This section searches 15 crystals of space group C2/m that contain sulfur for a crystal with a minimum direct gap of 1.0 eV, allowing a deviation of 0.1 eV. Calculations with r2SCAN in VASP are carried out for one candidate after another. The atomic positions and cell shapes were optimized in advance with another method, PBEsol.

The mean atomic mass of each candidate is already known and is listed in the table below.

| candidate | mean atomic mass (u) |
|---|---|
| Sr2MgB2S6 | 38 |
| Rb2GeS3 | 57 |
| Cd3SeS2 | 80 |
| Tl2BiSbS4 | 108 |
| NaLiS2 | 24 |
| Mg5ZnS6 | 32 |
| AlGaS3 | 39 |
| SnPb4Te3S2 | 139 |
| CaH2CS3Cl | 23 |
| Pb6SeS5 | 124 |
| Sr2TaAlS6 | 58 |
| Pb4Te2SeS | 149 |
| Pb6Te3Se2S | 151 |
| Mg2ZnCdS4 | 44 |
| Pb2TeS | 144 |

In earlier results for crystals of space group C2/m that contain sulfur, those with a higher mean atomic mass mostly had a smaller minimum direct gap. The search relies on this trend when choosing candidates.

For the first candidate, Pb6Te3Se2S, the calculated minimum direct gap is 0.8 eV.

The result lies below the target, so the search turns to SnPb4Te3S2, whose mean atomic mass of 139 u is lower. Its calculated value is 0.3 eV.

With SnPb4Te3S2, the result moves away from the target rather than toward it. The mean atomic mass is evidently not all that counts, and further candidates are needed. Since the result is below the target, a crystal with a lower mean atomic mass is chosen next. This is Tl2BiSbS4, whose mean atomic mass is 108 u, and its result is 0.3 eV.

Because the last result is too low, the search moves to a crystal with a lower mean atomic mass, namely Sr2TaAlS6 (58 u). The result is 1.0 eV.

Since this result is within the tolerance of the target value, the search among the candidates is complete.